From a set of 10 crystals of space group R-3m, a crystal with a longitudinal speed of sound of 5.5 km/s (tolerance 0.1 km/s) is sought. The calculations are carried out with SevenNet-0 in SevenNet, for one candidate at a time.

The following table lists the mean nearest-neighbour distance of the candidates, taken from previous calculations.

```
candidate   mean nearest-neighbour distance (Å)
Mg2GaIn3O8                                 2.07
Cd2SeS                                     2.80
Co5Cu3                                     2.50
Cs2Sc2SO3                                  2.47
Hf5CN4                                     2.26
HfCrC2                                     2.15
TlBiTe2                                    3.25
Ni4N                                       2.14
Nb2V3Mo                                    2.68
NiRuSi4                                    2.37
```

For crystals of space group R-3m, previous results show a tendency for the longitudinal speed of sound to be lower where the mean nearest-neighbour distance is larger. This is used to guide the search.

The initial calculation, for Ni4N, returns 6.5 km/s.

With the value too high, Cs2Sc2SO3 is chosen next for its larger mean nearest-neighbour distance of 2.47 Å. The calculation returns 4.3 km/s.

A straight line through the last two results puts the target at a mean nearest-neighbour distance of about 2.29 Å. Among the remaining candidates, Hf5CN4 comes nearest, with 2.26 Å, and it gives 5.5 km/s.

The deviation from the target is within the tolerance, which identifies this crystal as the one sought.